We sought the biaxial strain in the (001) plane at which the in-plane stress of HfNbO4 (P-4m2) reaches -9.67 GPa, within 1.00 GPa, using PBE calculations in VASP 6.6.1. Runs can be performed at -2, -1, +1 and +2 %, and at no other setting.

The starting point was +1 %, which gave 5.61 GPa. So far the result is too high. It is known that more stretching needs more tensile stress. The search therefore moves to -2 %. There the value is -12.07 GPa. The target lies between the results at -2 % and +1 %, so the next run was at -1 %, between them. It gave -5.89 GPa. The search ends without a suitable setting. The neighbouring settings -2 % and -1 % bracket the target of -9.67 GPa. Both results lie outside the tolerance. The nearer result is -12.07 GPa, obtained at -2 %. Linear interpolation places the target at about -1.6 %.

A complete record of the runs, in the order in which they were made, is given in the table below.

| strain (%) | in-plane stress (GPa) |
|---|---|
| 1 | 5.61 |
| -2 | -12.07 |
| -1 | -5.89 |